Using PET-OMat-S+D3(BJ) calculations in UPET 0.3.1, one crystal at a time, we look among 12 crystals of two elements for a maximum zone-centre phonon frequency without LO shift of 247.2 cm⁻¹, within 10.0 cm⁻¹.

The table below lists, for each candidate, the volume per atom obtained in earlier calculations.

| candidate | volume per atom (Å³) |
|---|---|
| ZnS (zinc blende) | 19.5 |
| RbBr (rock salt) | 40.9 |
| Mg3P2 (P-3m1) | 18.7 |
| ZnTe (zinc blende) | 28.2 |
| CdSe (zinc blende) | 28.7 |
| WS2 (P6_3/mmc) | 17.6 |
| HfSe2 (rutile) | 25.5 |
| FeB2 (Pnma) | 7.0 |
| ZnSe (wurtzite) | 22.7 |
| Sb2Te3 (Pnma) | 31.8 |
| GaP (wurtzite) | 20.2 |
| InAs (wurtzite) | 28.6 |

Earlier results for crystals of two elements show that volume per atom and maximum zone-centre phonon frequency without LO shift mostly move in opposite directions, so that a larger volume per atom tends to go with a smaller value of maximum zone-centre phonon frequency without LO shift. We use this to guide the choice among the candidates.

1. Beginning with ZnTe, we find 179.1 cm⁻¹.
2. Since the result is too low, we choose HfSe2, whose volume per atom of 25.5 Å³ is smaller. The calculation gives 249.4 cm⁻¹.

The result meets the condition, so this is the crystal sought, found after two runs.